Searching crystals that contain gallium for a target effective electron mass

The task: find one of 9 crystals that contain gallium whose effective electron mass is 0.550 mₑ, within 0.020 mₑ. We calculate candidates one by one with r2SCAN in the unnamed code.

For each candidate, earlier calculations provide the band gap. We list these values below.

```
candidate            band gap (eV)
GaN (wurtzite)                2.35
GaPO4 (I-4)                   5.57
AlGa4P4N (R3m)                0.60
YGa2In3N6 (P3m1)              1.08
Al2GaN3 (P6_3mc)              3.76
Mg2GaIn3O8 (R-3m)             2.67
TaNb3Ga4O16 (I-42m)           2.23
Al3Ga3Sb5As (P3m1)            0.40
AlGaInAs3 (P6_3mc)            0.59
```

The choice follows a trend from earlier results for crystals that contain gallium: a larger band gap mostly comes with a larger effective electron mass. Candidate one is Al3Ga3Sb5As. The calculation gives 0.149 mₑ. The result lies below the target. The next candidate needs a larger band gap. We take Al2GaN3 (3.76 eV) and get 0.270 mₑ. The value falls short. We choose GaPO4, whose band gap of 5.57 eV is larger. The calculation yields 0.543 mₑ. So this crystal is the one we want. The search ends.